Out of 10 crystals of three elements, one with a band gap of 1.723 eV is wanted, within 0.100 eV. The band gap of each candidate is calculated separately, with LDA in FLEUR MaX-R8.1. Before these calculations, the structures were relaxed with PBEsol.

The following table gives the mean atomic mass of every candidate. These values are known beforehand.

```
candidate	structure	mean atomic mass (u)
SiGeO4	P-42_1m	27.45
BaTiO3	P4mm	46.64
ZnIn2Te4	I-4	115.06
Na4Br3Cl	Pm-3m	45.89
Sn3Te2S	P-3m1	107.23
SrPd2Si2	I4/mmm	71.33
Cu3AsP	Pmm2	59.31
In2SbP	P3m1	95.59
Y2AgAu	Heusler	120.66
Sc2AlN3	Immm	26.49
```

In earlier results for crystals of three elements, the mean atomic mass and the band gap mostly move in opposite directions, so that a higher mean atomic mass tends to mean a smaller band gap. The candidates are picked with this in mind. The search begins with Na4Br3Cl. Its band gap is 4.027 eV. This is too high, so the next candidate has a higher mean atomic mass: Sn3Te2S, whose mean atomic mass is 107.23 u. It gives 0.000 eV. A linear estimate from the last two results places the target near a mean atomic mass of 80.98 u. The closest remaining candidate is SrPd2Si2 (71.33 u), which gives 0.000 eV. This is too low, so the next candidate has a lower mean atomic mass: BaTiO3, whose mean atomic mass is 46.64 u. It gives 1.776 eV. That value is close enough to 1.723 eV, so this crystal is the one sought, found after four runs.